The aim is the strain along [001] under uniaxial stress that brings the band gap of TiO2 (P4_2/mnm) to 1.79 eV within 0.01 eV. The calculations use PBE in VASP 6.6.1. Calculations are available only at -2, -1, 0, +1 and +2 %.

At 0 %, the first calculation yields 1.82 eV. This is above the target, and a single run does not show which way to move, so a second run is made at +2 %. It gives 1.77 eV. A straight line through the last two runs reaches the target at about +1.2 %. The nearest available setting, +1 %, gives 1.79 eV. This value falls within the tolerance, and no further runs are needed.